# A survey of crystals of three elements for a prescribed band gap

Which of 13 crystals of three elements has a band gap of 3.96 eV, to within 0.10 eV? To answer this, the band gap is calculated with HSE06 in VASP for one candidate at a time. Relaxation of the crystal structures was carried out in advance with r2SCAN.

Each candidate is listed below with its mean atomic mass, which does not need to be calculated.

| candidate | structure | mean atomic mass (u) |
|---|---|---|
| TiGeO4 | I-4m2 | 30.75 |
| Zr4Se3S5 | P1 | 63.51 |
| La2AsN | P4/nmm | 91.69 |
| PbTiO3 | P2_1/m | 60.61 |
| HfTiO4 | P-4m2 | 48.39 |
| In8As5P3 | P2 | 86.63 |
| La4SiO8 | C2/m | 54.75 |
| ScTaO4 | I4_1md | 48.32 |
| GeSnO4 | Pnc2 | 42.56 |
| GaAgSe2 | P-4m2 | 83.88 |
| AlGa7C6 | Pm | 41.94 |
| Si3Ge4Sn | P-43m | 61.69 |
| Cd5TeSe4 | I-4m2 | 100.55 |

The choice is guided by a trend in earlier results for crystals of three elements: those with a higher mean atomic mass mostly show a smaller band gap.

1. The search begins with Cd5TeSe4, whose band gap is calculated to be 1.31 eV.
2. Being too low, this value points to a crystal with a lower mean atomic mass. Zr4Se3S5, with 63.51 u, is calculated next and gives 1.33 eV.
3. This result is too low, so a crystal with a lower mean atomic mass is taken next: TiGeO4, with a mean atomic mass of 30.75 u. It gives 3.96 eV.

This crystal is therefore the one sought, and the search ends.